## Biaxial strain in the (111) plane required for a specified band gap in CuI (zinc blende)

At which biaxial strain in the (111) plane does the band gap of CuI (zinc blende) come to 1.109 eV, within 0.002 eV? Calculations with PBE in GPAW 26.7.0 answer this. The accessible settings are limited to -2, -1, 0, +1 and +2 %.

Starting at 0 %, the calculation gives 1.079 eV. The result is below the target. A second run at −1 % is needed to see which way to go, and it gives 1.101 eV. The result moved toward the target but did not reach it, so the search continues to −2 %, which gives 1.113 eV. The results for the adjacent settings −2 % and −1 % enclose 1.109 eV, yet each lies outside the tolerance. The closest result belongs to −2 % and amounts to 1.113 eV. Joining the two results by a straight line gives an estimate of about −1.7 % for the target.